We search 13 crystals of three elements for one with a formation energy of −0.8752 eV/atom within 0.1000 eV/atom, calculating formation energy with HSE06 in VASP for one candidate at a time.

For guidance, the already known mean atomic mass of the candidates is tabulated below.

```
candidate,structure,mean atomic mass (u)
Zn3HgSe4,Cm,89.1
GaCuS2,R-3m,49.3
HfSiO4,F-43m,45.1
SnSiO4,R3m,35.1
ScTaO4,P2/c,48.3
CaGe2O5,C2/c,33.2
Sn4S7O,R3m,59.6
SrTiO3,I4/mcm,36.7
MgZnTe2,I-42d,86.2
MgGeBi2,I-42d,128.7
InCuSe2,I-42d,84.1
CsNa2Bi,Heusler,97.0
ZnSnAs2,I-42d,83.5
```

The selection is guided by earlier results for crystals of three elements: in these, mean atomic mass and formation energy mostly increase together.

The first candidate, Zn3HgSe4, gives a formation energy of −0.7077 eV/atom.

Since the result is too high, the next candidate has a lower mean atomic mass. MgZnTe2, with 86.2 u, gives −0.8125 eV/atom.

This crystal meets the criterion. The search ends after two runs.